At what pressure is the band gap of MgO (P3m1) equal to 3.40 eV, within 0.02 eV? We answer with PBEsol runs in the unnamed code. We may compute the crystal at -2, -1, 0, 0.3, 0.7, 1.5, 3 and 7.5 GPa and at no other setting.

We begin at 1.5 GPa and obtain 3.49 eV. Too high. A single run does not tell the direction, so we try 0 GPa as well and get 3.43 eV. A linear estimate gives about -0.75 GPa. The nearest setting that can be run is -1 GPa. It gives 3.39 eV. The result meets the target 3.40 eV within the tolerance, so no further run is needed.

The complete sequence of runs is given in the table that follows.

| pressure (GPa) | band gap (eV) |
|---|---|
| 1.5 | 3.49 |
| 0 | 3.43 |
| -1 | 3.39 |